### Screening crystals of space group F-43m for a given volume per atom

The question here is which of 9 crystals of space group F-43m has a volume per atom of 12.487 Å³, within 0.300 Å³. The volume per atom was calculated with PET-OMat-S in UPET, for one candidate at a time. Before the search, the mean atomic mass of each candidate was already available. It is listed below.

```
candidate	mean atomic mass (u)
BaAlCuH6	25.99
NiAgAu2	140.13
VFeCoSi	48.45
ScZrGaAu	100.72
KEuHfCrO6	51.75
BeWO4	42.81
TiNiWMo	96.59
ZnFe5O8	33.76
MgCr4O8	27.71
```

Earlier results for crystals of space group F-43m show that those with a higher mean atomic mass mostly have a larger volume per atom. We use this to guide the choice of candidates. A first calculation for VFeCoSi gives 11.290 Å³. The value lies below the target. A crystal with a higher mean atomic mass is therefore next: KEuHfCrO6, whose mean atomic mass is 51.75 u. It gives 12.640 Å³. That matches the target of 12.487 Å³, so this is the crystal sought, found after two runs.